# Searching crystals of space group I4/mmm that contain platinum for a chosen density of states near the Fermi level

The goal is a crystal with a density of states near the Fermi level of 0.9 states/eV per atom, within 0.1 states/eV per atom, from a pool of 10 crystals of space group I4/mmm that contain platinum. Calculations with PBE, run in GPAW 26.7.0, check the candidates one by one. The structures themselves come from an earlier relaxation with PBEsol.

The following table lists the known mean atomic mass of each candidate.

```
candidate  mean atomic mass (u)
HfCo2Pt2                  137.3
Cu2Pt                     107.4
Pt2Si                     139.4
Co2NiPt                    92.9
PtBi2                     204.3
LuPt2Si2                  124.3
Ti2AlPt                    79.4
LaPt2Si2                  117.0
TaAl2Pt                   107.5
Ni2Pt                     104.2
```

Among crystals of space group I4/mmm that contain platinum, a higher mean atomic mass has mostly gone with a lower density of states near the Fermi level in earlier results, and the search uses this to pick candidates. We begin with Pt2Si. Its density of states near the Fermi level comes out as 0.2 states/eV per atom. The result lies below the target. We move to a crystal with a lower mean atomic mass, Co2NiPt (92.9 u), and get 1.1 states/eV per atom. A linear estimate from the last two results points to a mean atomic mass near 103.2 u. The closest remaining candidate is Ni2Pt, with 104.2 u, and its result is 1.5 states/eV per atom. The result for Ni2Pt moved away from the target, against the rule of thumb, so mean atomic mass is not all that counts. The search continues. Since the result is too high, the search turns to HfCo2Pt2, whose mean atomic mass is higher at 137.3 u. Its result is 0.8 states/eV per atom. This crystal meets the target, and the search stops here.